This entry documents a search for the thickness of a film with (001) faces at which SnO2 (Fd-3m) attains a mean nearest-neighbour distance of 2.102 Å (tolerance 0.002 Å), using SevenNet-l3i5 in SevenNet. Calculations are available only at the following settings: 4.5, 6.7, 9 and 11.2 Å.

Starting at 6.7 Å, the value obtained is 2.090 Å. This is below the target. Since one run does not show which direction to take, a second run is made at 9 Å, giving 2.096 Å.

The change was in the correct direction but too small, so the search continues to 11.2 Å, which gives 2.102 Å. This value lies within the tolerance of the target, and the search stops after three runs.